Calculations with PBE in GPAW were used to determine at which strain along [001] under uniaxial stress the band gap of AlGa2P3 (Cc) comes to 1.511 eV, within 0.006 eV. Each structure entered these calculations after a prior relaxation with PBEsol. Runs are available at 0, +0.75, +1.5 and +2.25 % and at no other settings, which means the setting in question can only be one of these.

A first calculation at +1.5 % yields 1.560 eV. Being too high, this value calls for a second run to settle the direction, made at +0.75 % and giving 1.600 eV. Drawing a straight line through the two most recent points puts the target at roughly +2.42 %, and the run at +2.25 %, the nearest available setting, yields 1.513 eV. The result is within the tolerance of the target, which concludes the search.